Which of 14 films that contain oxygen has an ionisation energy of 5.00 eV, within 0.10 eV? The ionisation energy is calculated with PBEsol in Quantum ESPRESSO, one candidate at a time. Each candidate's mean nearest-neighbour distance, known from earlier calculations, is given in the following table.

| candidate | crystal structure | film | mean nearest-neighbour distance (Å) |
|---|---|---|---|
| RbKCu2O4(010) | Amm2 | 9.4 Å | 2.0227 |
| Ba2LaNbO6(010) | C2/m | 9.1 Å | 2.1492 |
| HfNbO4(100) | P-42_1m | 9.6 Å | 1.9526 |
| Li2SnO3(100) | Cmc2_1 | 5.0 Å | 1.8957 |
| BaSrPdO3(001) | – | 13 Å, Ba at the surface | 2.2014 |
| Y2O3(0001) | R-3c | 12.4 Å | 2.1714 |
| LiMoO2(11-20) | R-3m | 5.5 Å | 1.9551 |
| Ti5Se2O8(001) | – | 12 Å, Se at the surface | 1.9933 |
| BeO(10-10) | wurtzite | 18.7 Å | 1.6160 |
| BaTaSbO6(11-20) | P312 | 5.4 Å | 1.9758 |
| ZrHfO4(100) | I-4m2 | 8.0 Å | 1.9901 |
| Li2GeO3(100) | Cmc2_1 | 4.8 Å | 1.7905 |
| Al2Ga2GeO8(001) | C2/m | 7.6 Å | 1.8198 |
| CdSnO3(0001) | R-3 | 5.0 Å | 2.0809 |

Among films that contain oxygen, a larger mean nearest-neighbour distance has mostly gone with a lower ionisation energy in earlier results. The search uses this as a guide.

Starting with BaSrPdO3(001), the ionisation energy comes out as 2.14 eV. Since the result is too low, Li2SnO3(100) is chosen for its smaller mean nearest-neighbour distance (1.8957 Å). It gives 6.22 eV. The last two results, joined by a straight line, suggest a mean nearest-neighbour distance near 1.9871 Å. Next is ZrHfO4(100) (1.9901 Å), the closest remaining, with 6.76 eV. ZrHfO4(100) moved the result away from the target. Mean nearest-neighbour distance is evidently not the only factor, and the search continues. Since the result is too high, Y2O3(0001) is chosen for its larger mean nearest-neighbour distance (2.1714 Å). It gives 3.45 eV. From a linear estimate through the last two results, the target lies near a mean nearest-neighbour distance of 2.0865 Å. The closest remaining candidate is CdSnO3(0001), at 2.0809 Å, giving 6.12 eV. Using a straight line through the last two results, the target mean nearest-neighbour distance is about 2.1189 Å. Among the remaining candidates Ba2LaNbO6(010) is closest, at 2.1492 Å, and yields 5.04 eV. With the target of 5.00 eV met within the tolerance, this crystal is the one that was looked for.